The task: find the thickness of a film with (11-20) faces at which TiWN2 (P-6m2) has a work function of 4.094 eV, to within 0.010 eV. Each run is a PBEsol calculation in GPAW 26.7.0. Only the settings 4.3, 5.7, 7.1 and 8.5 Å are available for runs.

Start with 7.1 Å: the result is 4.325 eV.
This is above the target, but one point does not give a direction. A second run at 4.3 Å gives 4.100 eV.
This meets the target within the tolerance, and the search ends.